## Reaching a target elastic constant C12 in Au (fcc) by varying the pressure

The question: at which pressure does the elastic constant C12 of Au (fcc) reach 193 GPa, within 2 GPa? Calculations with PBEsol in Quantum ESPRESSO answer it. Only the settings 0, 1.5, 3, 4.5 and 6 GPa are open to us.

The starting point is 0 GPa. There the value is 167 GPa. The search starts at the edge of the range of settings. That first value is already too low. So every remaining candidate lies on one side. Next comes 1.5 GPa. The result is 176 GPa.

By a linear estimate, the target lies at about 4.3 GPa. The nearest setting available is 4.5 GPa, which yields 192 GPa. The target was 193 GPa. This result lies within the tolerance, so we stop after three runs.